At what biaxial strain in the (0001) plane does the volume per atom of Mg2SiGeO6 (R3) come to 9.89 Å³, within 0.03 Å³? To find out, we ran rigid-ion Morse calculations in LAMMPS at several settings. Runs are only possible at the following settings: -2, -1, 0, +1 and +2 %.

At 0 %, the first calculation yields 9.58 Å³. Our current value is too low. Physics points the way here: stretching a crystal usually gives it more volume. Following that, we moved to +2 % and obtained 9.87 Å³. With that, the result sits within the tolerance of the target, and the search closes after two runs.